## Finding a crystal with the wanted ionisation energy among films with (11-20) faces that contain oxygen

I was looking for one among 11 films with (11-20) faces that contain oxygen with an ionisation energy of 4.842 eV, to within 0.100 eV. Each candidate was calculated in turn in the unnamed code using r2SCAN.

For each candidate, the mean nearest-neighbour distance from earlier calculations is shown in the table.

\begin{tabular}{lrrr}
\hline
candidate & crystal structure & film & mean nearest-neighbour distance (Å) \\
\hline
ScZnGaO4(11-20) & R3m & 8.2 Å & 1.93 \\
TiO2(11-20) & P6\_222 & 6.7 Å & 1.81 \\
AlGaO3(11-20) & R-3 & 9.9 Å & 1.85 \\
ZnAlInO4(11-20) & R3m & 8.2 Å & 1.90 \\
ZnSiO3(11-20) & R-3 & 4.8 Å & 1.76 \\
CoAs2O6(11-20) & P-31m & 4.8 Å & 1.77 \\
RbBrO3(11-20) & R3m & 9.2 Å & 1.92 \\
BaSr2PbO4(11-20) & – & 8 Å, Pb at the surface & 2.31 \\
KSrCO3F(11-20) & P-6m2 & 13.1 Å & 1.82 \\
Mg2ZnO3(11-20) & P-3m1 & 7.5 Å & 2.03 \\
CaZnO2(11-20) & R-3m & 4.8 Å & 2.12 \\
\hline
\end{tabular}

Among films with (11-20) faces that contain oxygen, earlier results showed mean nearest-neighbour distance and ionisation energy mostly moving in opposite directions: a larger mean nearest-neighbour distance usually meant a lower ionisation energy. This guided the choice.

I started with CoAs2O6(11-20), which gave 6.994 eV. Too high, so I moved to a larger mean nearest-neighbour distance and tried Mg2ZnO3(11-20), whose mean nearest-neighbour distance is 2.03 Å. The result was 4.792 eV. The result was within the tolerance, so the search among the crystals ended here after two runs.